The task is to find, among 14 crystals that contain nickel, a crystal with a density of 15.3 g/cm³, to within 0.4 g/cm³. Each candidate is calculated separately with MACE-MPA-0 in MACE 0.3.16.

The mean atomic mass of every candidate is known beforehand and is shown below.

```
candidate           mean atomic mass (u)
NiTc (P4/mmm)                      77.85
CaNiBN (P4/nmm)                    30.90
Be2CoNi (Heusler)                  33.91
Ni7PtSiGe7 (Cm)                    71.40
Co2NiCu2 (Immm)                    60.73
CaMg2Ni3H9 (P-3m1)                 18.26
ZrNi4Sn (F-43m)                    74.12
Ni5Pd2IrSi8 (Cm)                   57.70
ScNi2Pt3 (Cmmm)                   124.60
NiCuSn (I4mm)                      80.32
CsNiI3 (P6_3/mmc)                 114.46
CoNi2SiGe5 (Imm2)                  63.06
Zr2NiPt (P2_1/m)                  109.06
Fe3NiAg2Pt6 (C2/m)                134.37
```

Earlier results for crystals that contain nickel show that those with a higher mean atomic mass mostly have a higher density. We use this to guide the choice.

The first candidate is Be2CoNi, which gives 6.4 g/cm³. We are below the target, so the next crystal should have a higher mean atomic mass. Fe3NiAg2Pt6 fits, with 134.37 u, and gives 15.1 g/cm³. We are now within the tolerance, so this is the crystal the search was meant to find.